Calculations with GLLB-SC in GPAW 26.7.0 are used to find the shear strain between [001] and [110] at which the band gap of CdS (zinc blende) equals 2.229 eV to within 0.006 eV. Prior to the calculations reported here, each structure was relaxed with PBEsol. Within this work, runs are possible at 0, +1.5, +3 and +4.5 % and at no other settings.

First, 0 % is tried, giving 2.356 eV. A value that is too high at an end of the range leaves just one direction to go. So the search moves to +1.5 %. This run gives 2.316 eV. The last two runs, joined by a straight line, place the target at about +4.8 %. At +4.5 %, the nearest setting to that, the result is 2.226 eV. The tolerance is satisfied at this point, which concludes the search.